### Adjustment of biaxial strain in the (0001) plane for a prescribed density of AlGaIn2O6 (R3)

Sought: the biaxial strain in the (0001) plane that gives AlGaIn2O6 (R3) a density of 6.273 g/cm³, within 0.020 g/cm³. All runs were made with MACE-MPA-0 in MACE. No settings other than -4.5, -3, -1.5 and 0 % were considered in the calculations.

The first run, at -1.5 %, gives 6.382 g/cm³. The next run used 0 %, which gave 6.271 g/cm³. This setting was chosen on the side indicated by physics, since stretching a crystal usually lowers its density and the preceding value was too high. The target 6.273 g/cm³ is thereby reached within the tolerance, and no further runs were made. An interpolation between the runs gives about -0.03 % for exactly 6.273 g/cm³.